The task is to find the biaxial strain in the (0001) plane at which MgZnSn2O6 (R3) has a band gap of 4.532 eV, to within 0.020 eV. I use PBE0@PBE in GPAW 26.7.0 for the runs. The geometries come from a prior relaxation carried out with PBEsol. Runs are possible at -1.5, -0.75, 0, +0.75 and +1.5 %, and at no settings outside this list.

Starting at -0.75 %, I get 4.625 eV.
This is too high. To learn which way to move, I run a second point at +0.75 %, which gives 4.443 eV.
A straight line through the last two runs reaches the target at about +0.02 %. The nearest available setting is 0 %, which gives 4.540 eV.
That is within the tolerance, so the search stops here.